Suppose we want the mean nearest-neighbour distance of MnFeAs (P4/nmm) to be 2.4326 Å, within 0.0007 Å. At which strain along [110] under uniaxial stress does this happen? We find out through calculations with PET-OMat-S, run in UPET 0.3.1. Only -1.5, 0, +1.5 and +3 % are available as settings for the runs, and any answer must be chosen from among them.

A first run at 0 % gives us 2.4377 Å.

Because the current value is too high, we need to push it the other way. Here a basic physical fact helps: stretching a crystal usually moves its atoms apart. Following it, we choose -1.5 % and obtain 2.4325 Å.

The result lies within the tolerance, which means the search is finished. Reaching 2.4326 Å took two runs.